We look for a crystal with a band gap of 3.080 eV, within 0.100 eV, among 10 crystals of three elements, calculating one candidate after another with revPBE in VASP 6.6.1. The crystal structures had already been relaxed with PBEsol before these calculations were made. What we do know beforehand is the mean atomic mass of every candidate, as follows.

| candidate | mean atomic mass (u) |
|---|---|
| Si3GeC2 (Imm2) | 30.2 |
| Si3Ge3N8 (Pm) | 29.6 |
| BaZn2P2 (I4/mmm) | 66.0 |
| ScNbO4 (P-4m2) | 33.6 |
| LaMnAu2 (P4/mmm) | 146.9 |
| ZnAl2O4 (spinel) | 26.2 |
| Sc2ZnO4 (spinel) | 31.3 |
| ZnIn2O4 (spinel) | 51.3 |
| ZnGa2O4 (spinel) | 38.4 |
| Fe2PdPt (Pmmm) | 103.3 |

Looking at earlier results for crystals of three elements, a higher mean atomic mass generally comes with a smaller band gap. This trend, limited to crystals of three elements, shapes the search. Beginning with ZnGa2O4, we obtain a band gap of 2.657 eV. The result falls short, pointing to a crystal with a lower mean atomic mass. We take ZnAl2O4, at 26.2 u, and obtain 4.152 eV. A straight line through the last two results puts the target at a mean atomic mass of about 34.9 u. The nearest of the remaining candidates is ScNbO4, at 33.6 u, and it gives 1.901 eV. A straight line through the last two points suggests a mean atomic mass near 29.7 u. Of those left, Si3Ge3N8 (29.6 u) comes closest, and yields 3.373 eV. Since the value is above the target, a crystal with a higher mean atomic mass comes next. Sc2ZnO4, whose mean atomic mass is 31.3 u, yields 3.129 eV. With that result, the search has found its crystal, after five runs.